The question is which strain along [11-20] under uniaxial stress gives TiMoSeS3 (P3m1) a mean nearest-neighbour distance of 2.401 Å, to within 0.001 Å. I answered it with LDA calculations in CP2K. Runs are only available at -1.5, -1, -0.5 and 0 %.

At -1.5 % the result is 2.397 Å.

Since stretching a crystal usually moves its atoms apart and the value so far is too low, -0.5 % is the next setting to try. It gives 2.405 Å.

Drawing a straight line through the last two results gives about -1.00 %. At -1 %, the closest setting, the result is 2.401 Å.

That meets the target of 2.401 Å within the tolerance, so no further runs are needed.